Calculations with rev-vdW-DF2 in VASP 6.6.1 are carried out on 11 crystals that contain titanium, one at a time, to find one with a density of states near the Fermi level of 1.139 states/eV per atom, within 0.050 states/eV per atom. The crystal structures used in these calculations had previously been relaxed with PBEsol.

For all candidates, the mean atomic mass is available in advance. The values are as follows.

```
candidate  structure  mean atomic mass (u)
Ti2O       CdI2 type                    37
TiGaSb          Fdd2                    80
LaTiPb      P6_3/mmc                   131
TiNb            Cmmm                    70
Ti2TaNbW4       P2/m                   138
TiCdH3F3        Pmmm                    28
Hf2TiVSi4         Pm                    71
TiN        rock salt                    31
Ti3Bi       P6_3/mmc                    88
TiGe2           Fddd                    64
TiPbTeO2        I4mm                    83
```

For crystals that contain titanium, previous results indicate that the density of states near the Fermi level is mostly higher where the mean atomic mass is higher. The next candidate is chosen on this basis. TiGe2 is taken as the first candidate. The calculated density of states near the Fermi level is 0.357 states/eV per atom. The value lies below the target. The search therefore moves to LaTiPb, whose mean atomic mass of 131 u is higher, and obtains 1.135 states/eV per atom. This crystal meets the criterion, and no further candidates need to be examined.